We seek, among 12 crystals of four elements, one whose bulk modulus is 60 GPa within 4 GPa, calculating the bulk modulus of one candidate at a time with PBE in CP2K 2026.2. Earlier calculations give the following values of formation energy for the candidates.

| candidate | structure | formation energy (eV/atom) |
|---|---|---|
| CdHgTeS | Pmm2 | -0.427 |
| LiTa2AgO6 | R32 | -2.408 |
| PbBiSbO6 | P312 | -0.887 |
| Na4NbSbAs4 | I222 | -0.329 |
| LaScB2O6 | R-3 | -3.012 |
| SrScGeH | P-6m2 | -0.562 |
| HgSnAsN | P3m1 | 0.507 |
| Pb6TeSe3S2 | Cm | -0.507 |
| In4SbAs2P | I-42m | -0.214 |
| Ga3In2As2P3 | Cm | -0.330 |
| InBSbP | R3m | 0.119 |
| BaPd2AsP | P4mm | -0.740 |

The choice is guided by earlier results for crystals of four elements, in which those with a higher formation energy mostly have a lower bulk modulus. Starting with LiTa2AgO6, the bulk modulus comes out as 147 GPa. Since the last result is too high, the next candidate has a higher formation energy: In4SbAs2P, at -0.214 eV/atom, giving 47 GPa. The last two results, joined by a straight line, place the target near a formation energy of -0.499 eV/atom. Pb6TeSe3S2, with -0.507 eV/atom, comes nearest and gives 27 GPa. The result for Pb6TeSe3S2 moved away from the target, against the rule of thumb. So formation energy is not all that counts. The search continues. Since the last result is too low, the next candidate has a lower formation energy: BaPd2AsP, at -0.740 eV/atom, giving 58 GPa. The target is 60 GPa, and this crystal meets it. Total: four runs.